### Screening crystals that contain bromine for a target mean nearest-neighbour distance

This search looks for a crystal with a mean nearest-neighbour distance of 3.1220 Å, within 0.0300 Å, among 10 crystals that contain bromine. The mean nearest-neighbour distance is calculated with PBE in GPAW, one candidate at a time.

The table below gives the known mean atomic mass of each candidate.

| candidate | structure | mean atomic mass (u) |
|---|---|---|
| Cs2ZnCdBr3Cl3 | P3m1 | 79.0 |
| Cs2Li2Br3Cl | P4mm | 69.4 |
| Cs4CaSn2PbBr12 | I4/mmm | 98.8 |
| Cd3Br4F2 | I4/mmm | 77.2 |
| RbBr | CsCl type | 82.7 |
| Na2CuBr2Cl | P3m1 | 50.8 |
| Cs2InCuBr6 | I4/mmm | 92.4 |
| Cu2IBr | Pmc2_1 | 83.5 |
| Sr2LiCBr | P4/mmm | 54.8 |
| Sn4Sb2BrCl | P2/m | 104.2 |

In earlier results for crystals that contain bromine, the mean atomic mass and the mean nearest-neighbour distance mostly rise together. Candidates with a higher mean atomic mass are therefore expected to have a larger mean nearest-neighbour distance. This guides the choice.

The first calculation is for Cs2InCuBr6. The mean nearest-neighbour distance is 2.8268 Å. The result lies below the target. The search moves to a higher mean atomic mass. The next candidate is Sn4Sb2BrCl, with 104.2 u. It yields 3.1053 Å. This is the crystal the search was looking for. It was found after two runs.